Target: defect formation energy of 6.482 eV, tolerance 0.100 eV. Candidates: 10 oxygen vacancies. Method: SevenNet-l3i5. Program: SevenNet. Calculations are made one candidate at a time.

The maximum shift of a host atom of each candidate, known from earlier calculations, is listed below.

| candidate | crystal structure | defect | max. shift of a host atom (Å) |
|---|---|---|---|
| ZrHfO4 | Pc | O vacancy (site 2 of 4), cell of 23 atoms | 0.07 |
| ScAl2GaO6 | R3 | O vacancy (site 1 of 2), cell of 39 atoms | 0.60 |
| GeSn3O8 | Immm | O vacancy (site 2 of 3), cell of 23 atoms | 0.22 |
| SiGeO4 | C2 | O vacancy (site 3 of 5), cell of 35 atoms | 0.83 |
| SnSiO4 | P2_1 | O vacancy (site 2 of 4), cell of 23 atoms | 0.68 |
| Ag2O | CdI2 type | O vacancy, cell of 26 atoms | 0.48 |
| Y2TaNbO8 | P2 | O vacancy (site 3 of 4), cell of 23 atoms | 0.16 |
| NaMgBO3 | C2/c | O vacancy (5-fold site), cell of 35 atoms | 0.16 |
| AlGa3O6 | Cm | O vacancy (site 4 of 6), cell of 29 atoms | 0.39 |
| YScSi2O7 | C2/m | O vacancy (site 5 of 5), cell of 43 atoms | 0.27 |

For oxygen vacancies, earlier results indicate that maximum shift of a host atom and defect formation energy mostly move in opposite directions: a larger maximum shift of a host atom goes with a lower defect formation energy. This relation is used to select candidates. For the O vacancy in ZrHfO4, the first crystal calculated, the defect formation energy comes out as 6.663 eV. To lower the result, the O vacancy in Y2TaNbO8 is chosen, whose maximum shift of a host atom is larger (0.16 Å). Its value is 6.548 eV. The result agrees with the target of 6.482 eV within the tolerance. This crystal is therefore the one sought, found after two runs.